### Screening crystals that contain boron for a target band gap

12 crystals that contain boron are candidates. Goal: band gap 0.7 eV within 0.1 eV. The band gap of each is computed in turn with rev-vdW-DF2 in CP2K. Geometry relaxation was done separately, with PBE.

Candidates, with mean atomic mass as already known:

```
candidate,structure,mean atomic mass (u)
ScAlGaBN4,Aem2,26.06
Sc3AlGa2B2N8,C2,27.19
Sc4Ga3BN8,Pm,31.99
ZnBC,P-6m2,29.40
Ga3BSb4N8,Pm,51.19
ScBN2,P3m1,20.95
Y2AlBN4,Cm,33.95
Sc2AlBN4,Cm,22.97
ScInBN3,P-3m1,35.43
ScAl2BN4,Pm,20.72
Ba2CdB6O12,R-3,30.66
Al4Ga3BN8,Pm,27.50
```

The choice relies on earlier results for crystals that contain boron: where the mean atomic mass is higher, the band gap is mostly smaller.

The first candidate is Y2AlBN4, with a band gap of 1.8 eV. A candidate with a higher mean atomic mass should bring the value down. The next one is ScInBN3, whose mean atomic mass is 35.43 u, and it gives 0.7 eV. This crystal matches the target of 0.7 eV. The search ends after two runs.